This search concerns MoN (WC type). We want its density to come to 11.718 g/cm³, within 0.400 g/cm³, by choosing the share of Mo replaced by Ta. Each setting is calculated with PBE in SIESTA. The calculations can be done only at 0, 33.3, 66.7 and 100 %.

We begin with 100 %. This gives 14.775 g/cm³. The first run sits at one end of the available settings. Its value is too high. Settings on one side remain to be tried. Next comes 66.7 %, with a result of 12.898 g/cm³. By a straight line through the last two points, the target lies at about 46 %. We run at 33.3 %, the nearest setting. This gives 10.946 g/cm³. The settings 33.3 % and 66.7 % sit next to each other, and 11.718 g/cm³ lies between their results. The tolerance is not met by either. The nearest result is 10.946 g/cm³, from 33.3 %. A straight line through both results crosses 11.718 g/cm³ at about 47 %.

All runs just described are gathered in the table below. Read it from top to bottom to follow the order of the work.

| share replaced (%) | density (g/cm³) |
|---|---|
| 100 | 14.775 |
| 66.7 | 12.898 |
| 33.3 | 10.946 |